This search looks for the biaxial strain in the (11-20) plane that gives MnZn4S5 (P3m1) a density of 3.94 g/cm³, allowing 0.01 g/cm³. All runs are done in VASP 6.6.1 with PBE. Only the settings -2.4, -1.6, -0.8 and 0 % are accessible to the calculations.

Run 1 is made at 0 %. Result: 3.84 g/cm³. -1.6 % is chosen next because the value so far is too low and stretching a crystal usually lowers its density. It gives 3.91 g/cm³.

By a linear estimate through the last two points, the target lies at about -2.29 %. The next run uses -2.4 % and yields 3.94 g/cm³. The target is met at -2.4 %, with 3.94 g/cm³, after three runs.